We want the lattice parameter b of Pt2SiGe (Pmn2_1) to come to 5.642 Å, within 0.009 Å, by changing the pressure. Calculations with PBEsol in CP2K show when it does. Only the settings 0, 5, 10 and 20 GPa are available for runs.

Start with 0 GPa: the result is 5.742 Å. The current value is too high. Since pressure usually shortens the lattice parameters, we choose 10 GPa, and the result is 5.638 Å. This meets the target within the tolerance, and the search ends. Between the runs, exactly 5.642 Å would lie at about 9.62 GPa, by interpolation.